Effective electron mass as a selection criterion for crystals that contain indium

The aim is to identify which of 12 crystals that contain indium has an effective electron mass of 0.209 mₑ within 0.008 mₑ. Candidates are calculated one after another with r2SCAN+D3(BJ) in VASP. Below, each candidate is listed with its band gap from earlier calculations.

```
candidate,structure,band gap (eV)
Ga3In3Te4Se2,Cm,0.869
AlIn7Se8,Cm,1.036
In2Ge4O11,P-1,1.581
GaInS2,P-3m1,1.527
InSe,P-6m2,0.818
Mg2In2Te2S3,P-3m1,1.509
In4Te2SeS,Cm,0.568
NbInF8,Amm2,4.741
Ga7InSe7S,P3m1,1.341
In2Se2S,P-3m1,0.511
Ga3In3Se4S2,Cm,1.174
In4TeSe2S,Cm,0.843
```

The choice of candidates is guided by earlier results for crystals that contain indium, in which a larger band gap mostly goes with a larger effective electron mass.

The search starts with In4TeSe2S, which gives 0.137 mₑ. A larger band gap is sought in the next candidate because the last result lies below the target. This leads to Ga3In3Se4S2, with 1.174 eV, which gives 0.168 mₑ. From the last two results, a linear estimate points to a band gap of roughly 1.612 eV. Among those left, In2Ge4O11 is closest with 1.581 eV. It returns 0.327 mₑ. A linear estimate from the last two results places the target near a band gap of 1.279 eV. The closest remaining candidate is Ga7InSe7S, at 1.341 eV, which yields 0.161 mₑ. This result is below the target, so a crystal with a larger band gap is taken next: GaInS2, whose band gap is 1.527 eV. It gives 0.205 mₑ. With this result inside the tolerance, the crystal is identified as the one sought, after five runs.